Selecting among crystals that contain mercury by formation energy

Among 13 crystals that contain mercury, we seek one with a formation energy of -0.383 eV/atom, allowing a deviation of 0.020 eV/atom. Each candidate is calculated separately with PBEsol, using the unnamed code. The following table lists the candidates together with their mean atomic masses, which were available beforehand.

| candidate | structure | mean atomic mass (u) |
|---|---|---|
| ZnCdHgTe3 | Imm2 | 127 |
| AgHgN | P-6m2 | 107 |
| MgHg7O8 | P3m1 | 97 |
| Ag2HgGeSe2S2 | Fmm2 | 89 |
| Cd4HgTe4Se | Imm2 | 124 |
| Li2HgSiSe4 | Ama2 | 70 |
| Hg3SnTe2S2 | P4/mmm | 130 |
| Zn3HgTe2Se2 | P3m1 | 101 |
| MgHg3S3O | P3m1 | 92 |
| SrHg2AsP | P4mm | 119 |
| MgHgTe2 | R3m | 120 |
| HgPb2F6 | I4/mmm | 81 |
| HgSnPb2Te4 | Imm2 | 156 |

Among crystals that contain mercury, earlier results indicate that a higher mean atomic mass mostly goes with a higher formation energy, so the search was steered by the mean atomic mass of each candidate. The first candidate is SrHg2AsP, which gives -0.284 eV/atom. The result is too high. A crystal with a lower mean atomic mass is chosen next, namely AgHgN, with 107 u, and the calculation gives 0.837 eV/atom. Contrary to the rule of thumb, AgHgN took the value further from the target. The mean atomic mass evidently does not decide the outcome by itself, and the search goes on. To bring the value down, the search turns to Li2HgSiSe4, which has a lower mean atomic mass of 70 u. Its result is -0.709 eV/atom. A linear estimate from the last two results suggests a mean atomic mass of about 78 u. Among the crystals not yet calculated, HgPb2F6 is the closest, at 81 u, and its result is -1.925 eV/atom. The result for HgPb2F6 moved away from the target, against the rule of thumb, which shows that the mean atomic mass is not all that matters. The search continues from here. Being below the target, this calls for a higher mean atomic mass. The next candidate is therefore Zn3HgTe2Se2, whose mean atomic mass of 101 u leads to -0.389 eV/atom. This crystal is therefore the one the search was looking for, found after five runs.